Here is our question. At which pressure does the density of Si2GeC2 (R3m) reach 4.109 g/cm³, within 0.010 g/cm³? We answer it with rev-vdW-DF2 calculations in VASP. Only the following settings can be chosen for a run: 0, 1.5, 3, 4.5 and 6 GPa.

Let us start with 3 GPa. The result is 4.056 g/cm³. The current value is too low. Here the physics helps, since pressure raises the density. The next setting is therefore 4.5 GPa. It gives 4.110 g/cm³. That is what we wanted. The target of 4.109 g/cm³ is reached within the tolerance, and the search ends after two runs.